Calculations with VASP at the PBEsol level were used to find the share of Li replaced by Na for which the Debye temperature of LiCl (rock salt) lies within 6.00 K of 430.42 K. I could run the calculations only at the following settings: 0, 25, 50, 75 and 100 %.

The starting point was 100 %, where the value came out as 309.96 K.

Since the first result, taken at the outermost setting, was too low, only one direction was left to explore. The next run used 50 % and returned 358.69 K.

The direction was correct, the distance not. At 0 %, further along, the result was 431.82 K.

With this value inside the tolerance, I ended the search, having made three runs.

The complete sequence of runs is given below.

\begin{tabular}{lr}
\hline
share replaced (\%) & elastic Debye temperature (K) \\
\hline
100 & 309.96 \\
50 & 358.69 \\
0 & 431.82 \\
\hline
\end{tabular}